Finding the pressure that gives CaMg2Sb2 (P-3m1) a chosen minimum direct gap

Task: find the pressure that gives CaMg2Sb2 (P-3m1) a minimum direct gap of 1.446 eV, within 0.005 eV. The answer comes from LDA calculations done in CP2K. The search is limited to the settings 0, 1, 2 and 3 GPa, since runs are possible there and nowhere else.

Starting at 1 GPa, the calculation gives 1.377 eV.

That is too low. One run does not show which way to go, so a second run is made at 2 GPa. It gives 1.416 eV.

Drawing a straight line through the last two results puts the target near 2.8 GPa. The next run is at 3 GPa, the nearest setting available, and gives 1.443 eV.

That meets the target within the tolerance, so the search finishes with three runs.